# The Fermi velocity of crystals of space group Cmmm that contain molybdenum and a search for a target value

Here the question is which of 11 crystals of space group Cmmm that contain molybdenum has a Fermi velocity of 2.78 ×10⁵ m/s, within 0.10 ×10⁵ m/s. To answer it, I calculate the Fermi velocity with PBE in FLEUR MaX-R8.1, one crystal at a time. The crystal structures used here had already been relaxed with PBEsol. I do not need to calculate the mean atomic mass. It is known for all candidates and listed here.

```
candidate	mean atomic mass (u)
TiCo2Mo	65
AlMo	61
TaCo2Mo	99
Co2WMo	99
WMo	140
AlCo2Mo	60
TiNbMo2	83
NbCo2Mo	77
TaMo3	117
MnMo	75
TaMo	138
```

I choose the next candidate using a trend from earlier results: in crystals of space group Cmmm that contain molybdenum, a higher mean atomic mass mostly comes with a higher Fermi velocity.

First I calculate TiCo2Mo, which gives 3.39 ×10⁵ m/s. Too high, so the next candidate should have a lower mean atomic mass. I pick AlCo2Mo, with 60 u, which gives 2.81 ×10⁵ m/s. This crystal meets the requirement, so no further candidates need to be checked.